The task was to identify, among 11 crystals that contain carbon, a crystal with a maximum zone-centre phonon frequency without LO shift of 694 cm⁻¹ ± 5 cm⁻¹. I calculated candidates one by one using PET-OMat-S in UPET. From earlier calculations I already have the mean nearest-neighbour distance for every candidate, as shown in the following table.

<table>
<tr><th>candidate</th><th>structure</th><th>mean nearest-neighbour distance (Å)</th></tr>
<tr><td>HfTi3C3N</td><td>R3m</td><td>2.1834</td></tr>
<tr><td>Cr3NiC4</td><td>Pmmm</td><td>2.0259</td></tr>
<tr><td>Ti3Nb5C4</td><td>P3m1</td><td>2.2974</td></tr>
<tr><td>ZrNbC2</td><td>P-6m2</td><td>2.3155</td></tr>
<tr><td>Ta2Nb2C3</td><td>I4/mmm</td><td>2.1841</td></tr>
<tr><td>Ti2Ta3C5</td><td>C2/m</td><td>2.1936</td></tr>
<tr><td>Ti3Mo2C2N3</td><td>R3m</td><td>2.1266</td></tr>
<tr><td>Al3Pt3BC</td><td>Amm2</td><td>2.1615</td></tr>
<tr><td>GeSnPbC</td><td>Pmm2</td><td>2.3931</td></tr>
<tr><td>MnCoC2O6</td><td>R-3</td><td>1.4748</td></tr>
<tr><td>Ti7CN6</td><td>R-3m</td><td>2.1280</td></tr>
</table>

To choose among the candidates, I rely on earlier results for crystals that contain carbon, which show that those with a larger mean nearest-neighbour distance mostly have a lower maximum zone-centre phonon frequency without LO shift.

Starting candidate: Ti7CN6, result 667 cm⁻¹. To bring the value up, I picked Ti3Mo2C2N3, with a smaller mean nearest-neighbour distance (2.1266 Å), and got 661 cm⁻¹. Against the rule of thumb, Ti3Mo2C2N3 moved away from the target. Since the mean nearest-neighbour distance does not decide everything, I carried on. Since the value falls short of the target, I took Cr3NiC4, whose mean nearest-neighbour distance is smaller at 2.0259 Å. The result was 695 cm⁻¹. That matches the target of 694 cm⁻¹ within the tolerance, so this is the crystal I was after.